Finding the strain along [0001] under uniaxial stress that gives PdTe (NiAs type) a desired density

Here the question is at which strain along [0001] under uniaxial stress the density of PdTe (NiAs type) comes to 9.143 g/cm³ (within 0.006 g/cm³). Calculations with PBEsol in Quantum ESPRESSO 7.5 provide the answer. Runs are available at -3.6, -2.4, -1.2 and 0 % and at no other settings.

The first run, at -2.4 %, gives 9.224 g/cm³.

The value so far is too high. Since stretching a crystal usually lowers its density, the next run moved to -1.2 %, which gave 9.184 g/cm³.

From a straight line through the last pair of results, the target should be reached near 0.0 %. The nearest setting available to us is 0 %, and it yields 9.144 g/cm³.

That result lies within the tolerance, and no further runs were needed. The search took three runs in total.